Among 13 crystals that contain barium, we look for one with an elastic constant C33 of 116.9 GPa, to within 8.0 GPa. Candidates are calculated one after another with MACE-MPA-0 in MACE. For each candidate, the formation energy is already available from previous calculations:

| candidate | structure | formation energy (eV/atom) |
|---|---|---|
| Ba3Hf2SnO9 | P4/mmm | −3.13 |
| Ba2NbBiO6 | P4/mmm | −2.47 |
| Ba4BiPO | I4mm | −1.46 |
| Ba2ZrHfP4 | P4mm | −1.04 |
| BaGe2PbO6 | P4/mmm | −1.82 |
| BaSrTaSnO6 | P4/mmm | −2.69 |
| BaCdPt | P-6m2 | −0.57 |
| BaMgGa | P4/nmm | −0.32 |
| BaNa2SnO4 | P-6m2 | −1.78 |
| BaLi2MgAs2O8 | P-3 | −2.20 |
| Ba2TaOsO6 | P4/mmm | −2.47 |
| Ba6SiTeN2 | P-6m2 | −0.64 |
| Ba2S3 | I4_1md | −1.64 |

Among crystals that contain barium, a higher formation energy has mostly gone with a lower elastic constant C33 in earlier results. The search uses this as a guide.

The search begins with Ba2ZrHfP4, which gives 64.6 GPa.

The last result is too low, so the next candidate has a lower formation energy: Ba2S3, with −1.64 eV/atom. It gives 73.6 GPa.

To raise the result, BaLi2MgAs2O8 is taken next, with a lower formation energy of −2.20 eV/atom. It gives 140.5 GPa.

From the last two results, a straight line places the target near a formation energy of −2.00 eV/atom. Nearest among those left: BaGe2PbO6 (−1.82 eV/atom). Result: 228.6 GPa.

The result for BaGe2PbO6 moved away from the target, against the rule of thumb. The formation energy is therefore not all that counts. The search continues. Since the value exceeds the target, we move to a higher formation energy and take BaNa2SnO4, whose formation energy is −1.78 eV/atom. The result is 114.4 GPa.

This crystal meets the target 116.9 GPa within the tolerance, so it is the one sought. The search ends after five runs.